Using VASP 6.6.1 with PBEsol, I looked for the biaxial strain in the (001) plane at which the density of TaNbRu2 (P4/mmm) came to 12.63 g/cm³, allowing a deviation of 0.01 g/cm³. I was limited to runs at 0, +0.75, +1.5 and +2.25 %, so no intermediate settings were tried.

The starting point was 0 %, and the run there gave 12.70 g/cm³.

Since stretching a crystal usually lowers its density and the current value was too high, the next run went to +0.75 %. That run gave 12.63 g/cm³.

At +0.75 % the result was 12.63 g/cm³, which met the target of 12.63 g/cm³. That made two runs altogether.